For NaCl (rock salt), the question is what volume per atom gives a pressure of -0.5 GPa, within 0.1 GPa. Runs at different settings were calculated in the unnamed code with BHLYP. Only a fixed set of settings is available for the runs, namely 21.813, 22.249, 22.685 and 23.121 Å³.

At 23.121 Å³, the first calculation gives -0.8 GPa. At this stage the value is too low. Since a smaller volume means a higher pressure, the search moved to 22.685 Å³, and the calculation there gave -0.4 GPa. This is within the tolerance of the target, so the search ends here.